The target is a volume per atom of 17.1 Å³ for CuSn3O4 (P4mm), with a tolerance of 0.1 Å³. The biaxial strain in the (100) plane is varied, and each setting is calculated with rev-vdW-DF2 in VASP 6.6.1. Only the values 0, +1.5, +3 and +4.5 % can be sampled in the calculations.

The first run, at 0 %, gives 16.7 Å³. The last value was too low. It is known that stretching a crystal usually gives it more volume. This points to +3 % as the next setting. The run gave 17.4 Å³. A straight line through the last two runs reaches the target at about +1.7 %. The nearest available setting is +1.5 %, which gives 17.1 Å³. The result is within the tolerance, so the search stops. In total we made three runs.